## Finding the pressure that gives Li3Sb (P6_3/mmc) a chosen density

Using PBEsol in VASP 6.6.1, we look for the pressure that brings the density of Li3Sb (P6_3/mmc) to 3.39 g/cm³, within 0.02 g/cm³. Keep in mind that the settings are fixed in advance. Only 0, 1.5, 3 and 4.5 GPa can be used.

The first run, at 0 GPa, gives 3.07 g/cm³. To correct a value that is too low, we use the fact that pressure raises the density. This leads to 3 GPa, and the run gives 3.35 g/cm³. We are closer now, but not yet there. Going further in the same direction, to 4.5 GPa, yields 3.46 g/cm³. Since 3 GPa and 4.5 GPa are neighbours and their results bracket 3.39 g/cm³ without either being close enough, no setting satisfies the tolerance. We report 3 GPa as the closest, with 3.35 g/cm³, and note that linear interpolation gives about 3.5 GPa for the target.